The target is a band gap of 0.93 eV for Sr2ZrPbO6 (P4/mmm), to within 0.01 eV. The setting varied is pressure, and each run uses PBEsol in VASP. Calculations are available only at the following settings: 0, 1.5, 3 and 4.5 GPa.

At 0 GPa, the starting point, the result is 0.76 eV.

Too low a value at the very first setting, which lies at one end of the range, leaves settings on one side only. Of these, 3 GPa is tried next and gives 0.88 eV.

A straight line through the last two runs reaches the target at about 4.3 GPa. The nearest available setting is 4.5 GPa, which gives 0.93 eV.

With that, the result lies within the tolerance, and the search stops after three runs.